Which of 11 crystals of space group P-4m2 has a density of 5.2 g/cm³, within 0.2 g/cm³? To find out, the density is calculated with PBE in VASP 6.6.1 for one candidate at a time. Already available for all candidates is the mean atomic mass, listed in the following table.

```
candidate  mean atomic mass (u)
Be2H3Br                    16.8
BeGeSb2                    81.3
NbI2N                      90.2
Al3InAs4                   61.9
CaCuH2                     26.4
Be2Se3                     51.0
Zr3Si2F                    58.1
CaLi2O2                    17.2
InBBi2                    135.9
AlBBi2                    113.9
GaBBi2                    124.6
```

Among crystals of space group P-4m2, a higher mean atomic mass has mostly gone together with a higher density in earlier results, and the search makes use of this. For Be2Se3, the first candidate, the calculation gives 4.1 g/cm³. This is too low, so a crystal with a higher mean atomic mass comes next: BeGeSb2, with 81.3 u. It gives 5.1 g/cm³. The crystal sought is therefore this one, found within the tolerance of the target after two runs.